This search looks for the pressure that brings the mean nearest-neighbour distance of SnO2 (rutile) to 2.060 Å, within 0.001 Å, using PBEsol in VASP 6.6.1. Runs are possible only at 0, 1.5, 3 and 6 GPa.

Run one is at 0 GPa and gives 2.067 Å. Current result too high, and pressure usually brings the atoms closer together, so the search moves to 3 GPa. Result: 2.053 Å. A linear estimate from the last two runs points to about 1.5 GPa. The closest available setting, 1.5 GPa, gives 2.060 Å. This is within the tolerance, so the search ends.